**In-plane stress of Sb4Te3S3 (C2/m) as a function of biaxial strain in the (001) plane**

The biaxial strain in the (001) plane at which the in-plane stress of Sb4Te3S3 (C2/m) equals −0.695 GPa, to within 0.100 GPa, is found by calculations in VASP with r2SCAN+D3(BJ). Runs can be carried out at -2, -1, +1 and +2 % and at no other setting.

First run: +1 %, result 0.584 GPa. The last result is too high, and more stretching needs more tensile stress. Accordingly, −1 % is tried next. It yields −0.644 GPa. The tolerance is met, so no further run is needed.